# Screening crystals of space group P4/mmm for a target Debye temperature

The search covers 11 crystals of space group P4/mmm. Sought: a Debye temperature of 235.55 K within 10.00 K, calculated with PBEsol in VASP 6.6.1, one candidate per run. Earlier calculations give the following mean nearest-neighbour distance for the candidates.

<table>
<tr><th>candidate</th><th>mean nearest-neighbour distance (Å)</th></tr>
<tr><td>Ba2SeS</td><td>3.2225</td></tr>
<tr><td>SrHfAl2O6</td><td>1.9719</td></tr>
<tr><td>Rb2PdBr4</td><td>2.7369</td></tr>
<tr><td>Al5CuWMo</td><td>2.6551</td></tr>
<tr><td>KLaHf2O6</td><td>2.1971</td></tr>
<tr><td>LaScAs2</td><td>2.8963</td></tr>
<tr><td>TaNb2Ru3</td><td>2.6980</td></tr>
<tr><td>Li4SeS</td><td>2.4926</td></tr>
<tr><td>TaCo2Ir</td><td>2.6114</td></tr>
<tr><td>NbSeF2</td><td>2.1358</td></tr>
<tr><td>TaAl3Ni2</td><td>2.5319</td></tr>
</table>

Earlier results for crystals of space group P4/mmm show that a larger mean nearest-neighbour distance mostly goes with a lower Debye temperature. This guides the choice of the next candidate.

The first candidate, TaAl3Ni2, gives 467.12 K. A larger mean nearest-neighbour distance should lower the result. Candidate Ba2SeS (3.2225 Å) gives 231.42 K. That matches the target within tolerance. The search ends with this crystal.